Tuning the density of states near the Fermi level of TaN (WC type) by adjusting the thickness of a film with (11-20) faces

For TaN (WC type), the aim is a density of states near the Fermi level of 0.531 states/eV per atom within 0.006 states/eV per atom. The thickness of a film with (11-20) faces is varied, and each setting is calculated with PBE in SIESTA. The calculations are restricted to the following settings: 4.4, 5.8, 7.3 and 8.7 Å.

At 5.8 Å, the starting point, the result is 0.600 states/eV per atom.

The first value is too high. A run at 4.4 Å is needed to establish the direction, and it gives 1.021 states/eV per atom.

That moved away from the target. We therefore go to the other side, to 7.3 Å, and obtain 0.547 states/eV per atom.

The direction was right and the step too short. A run further on, at 8.7 Å, gives 0.532 states/eV per atom.

This is within the tolerance, and the search ends with four runs in total.